Reaching a chosen lattice parameter c in Ba2CdTeS6 (I4/m) by adjusting pressure

Calculations with PBEsol in VASP are used to determine the pressure at which the lattice parameter c of Ba2CdTeS6 (I4/m) comes to 11.25 Å, within a tolerance of 0.02 Å. The settings available for the runs are limited to 0, 1.5, 3 and 4.5 GPa.

We begin at 4.5 GPa, where the calculation yields 11.14 Å.
The result up to this point is too low. It is known that pressure usually shortens the lattice parameters, so the setting has to be shifted accordingly, and with 1.5 GPa the calculation gives 11.39 Å.
Drawing a straight line through the two latest results, we expect the target near 3.2 GPa. We therefore run at 3 GPa, the closest setting available, and obtain 11.26 Å.
With this result inside the tolerance, the search stops, having taken three runs in total.